## Ga3In5N8 (P-4): choice of share of In replaced by Al for a target formation energy

PBE calculations in CP2K are used to find the share of In replaced by Al that gives Ga3In5N8 (P-4) a formation energy of −0.0605 eV/atom. A result within 0.0500 eV/atom counts as a match. Calculations can be run at 0, 20, 60, 80 and 100 % and at no other settings.

First run: −0.8277 eV/atom at 80 %.
The value lies below the target. A second point is needed. At 20 %, the result is −0.2351 eV/atom.
The last two points, joined by a straight line, meet the target at about 2 %. The closest setting on offer is 0 %. There the value is −0.0602 eV/atom.
That is within the allowed distance from −0.0605 eV/atom. The search is complete.